# Finding a band gap match among crystals that contain gallium

Target: band gap of 1.0 eV, tolerance 0.1 eV, among 11 crystals that contain gallium. Band gap is computed per candidate, using revPBE+D3(BJ) in Quantum ESPRESSO 7.5. All structures were relaxed with PBE before these calculations. Candidates with their known mean atomic mass:

```
candidate,structure,mean atomic mass (u)
GaInSbP,Pmm2,84.3
GaBP2,P-4m2,35.6
GaAl3N4,P6_3mc,25.8
GaAlAs2,P-4m2,61.6
AlGa6Sb2As5,Cm,76.0
GaInAsP,Pmm2,72.6
GaBSbAs,R3m,69.3
Al3GaP4,P6_3mc,34.3
Al4GaP5,I-4m2,33.3
AlGa3Au4O8,P-3m1,72.0
Al3Ga3Sb4As2,Pm,77.2
```

The choice follows a trend seen before in crystals that contain gallium. A higher mean atomic mass there mostly means a smaller band gap. Starting point Al3Ga3Sb4As2, result 0.0 eV. Result too low. Next candidate GaAlAs2, mean atomic mass 61.6 u, lower than before. Result 0.9 eV. Target met. This crystal ends the search after two runs.